**Screening crystals that contain tin by formation energy**

Looking among 11 crystals that contain tin for a formation energy of 0.304 eV/atom within 0.050 eV/atom. Formation energy is calculated for one candidate at a time, with PET-OMat-S in UPET.

Mean nearest-neighbour distance for each candidate, from earlier calculations:

```json
[
  {"candidate": "Sn2Pb3S5", "structure": "C2/m", "mean nearest-neighbour distance (Å)": 2.931},
  {"candidate": "Cu5PdSn2", "structure": "Pmm2", "mean nearest-neighbour distance (Å)": 2.660},
  {"candidate": "TiGeSnC", "structure": "Pmm2", "mean nearest-neighbour distance (Å)": 2.220},
  {"candidate": "SnPb3Te2S2", "structure": "P4/mmm", "mean nearest-neighbour distance (Å)": 3.122},
  {"candidate": "Y2CuSnS6", "structure": "P-6m2", "mean nearest-neighbour distance (Å)": 2.482},
  {"candidate": "Mg2SnS3", "structure": "P-3m1", "mean nearest-neighbour distance (Å)": 2.686},
  {"candidate": "Si4GeSn5", "structure": "R3m", "mean nearest-neighbour distance (Å)": 2.576},
  {"candidate": "MgSnS2", "structure": "P4/mmm", "mean nearest-neighbour distance (Å)": 2.796},
  {"candidate": "AuSn2Sb2", "structure": "C222", "mean nearest-neighbour distance (Å)": 2.946},
  {"candidate": "Si14GeSn", "structure": "P-42m", "mean nearest-neighbour distance (Å)": 2.390},
  {"candidate": "CsSnI2Br", "structure": "P4/mmm", "mean nearest-neighbour distance (Å)": 3.302}
]
```

Among crystals that contain tin, a larger mean nearest-neighbour distance has mostly gone with a lower formation energy in earlier results. The choice follows this. Beginning with AuSn2Sb2, the result is 0.019 eV/atom. That is too low, so the next candidate has a smaller mean nearest-neighbour distance: Mg2SnS3, with 2.686 Å. It gives -1.043 eV/atom. Against the rule of thumb, Mg2SnS3 lies further from the target. Mean nearest-neighbour distance is not the whole story. Continuing. Since the result lies below the target, we turn to a crystal with a smaller mean nearest-neighbour distance, namely TiGeSnC at 2.220 Å. It gives 0.333 eV/atom. This is the crystal sought, found after three runs.